Aim: find the biaxial strain in the (001) plane at which the minimum direct gap of B3AsN2 (I-4m2) reaches 0.93 eV, within 0.01 eV. Calculations with AM05 in SIESTA answer this. The crystal structures were relaxed beforehand with PBEsol, a different method. Calculations can be done at -1.6, -0.8, 0, +0.8 and +1.6 % and at no other setting.

At 0 %, the first run gives 0.95 eV. Above the target. One point gives no direction. Second run at -1.6 %: 0.85 eV.

Between -1.6 % and 0 % the value crosses the target. A run at -0.8 % follows and gives 0.90 eV. Settings -0.8 % and 0 % are neighbours. Their results bracket 0.93 eV, but neither lies within the tolerance. No setting in between is available. Best result: 0 %, with 0.95 eV. Estimate from a straight line: about -0.32 %.